We searched 9 sheets that contain cadmium for one with an ionisation energy of 8.9 eV, within 0.1 eV. Each candidate was calculated in turn with HSE06 in VASP. We took the structures from earlier relaxations with PBE+D3(BJ).

For each candidate, the band gap is known from earlier calculations, as shown in the following table.

```
candidate                   form  band gap (eV)
CdF2                single layer          5.895
CdBr2                   2 layers          4.281
CdCl2       parallel, Cl over Cl          5.228
Cd2AsI              single layer          1.073
MgCdBr2Cl2          single layer          4.922
MgCdCl4             single layer          5.692
CdPbI4              single layer          3.168
ZnCdP2S6                2 layers          3.251
CdI2                    3 layers          3.276
```

Earlier results for sheets that contain cadmium show that those with a larger band gap mostly have a higher ionisation energy. We used this to guide the choice.

For MgCdBr2Cl2, the first candidate, the ionisation energy is 8.1 eV. To raise the result, we chose MgCdCl4, whose band gap is larger (5.692 eV). This gives 8.9 eV. It is therefore the crystal we were looking for. The search took two runs.